Target: an in-plane stress of 0.74 GPa for Li3LaBi2 (P-3m1), to within 0.20 GPa, by varying the biaxial strain in the (0001) plane. Calculations were done with PBEsol in VASP. The settings open to us are limited to -2, -1, +1 and +2 %.

We started at −1 %, which gives −0.93 GPa. Because more stretching needs more tensile stress, a result that is too low calls for a move towards +1 %. That run gives 0.86 GPa. That is within the tolerance of the target, so the search stops here. Between the runs, an exact 0.74 GPa corresponds to roughly +0.87 %.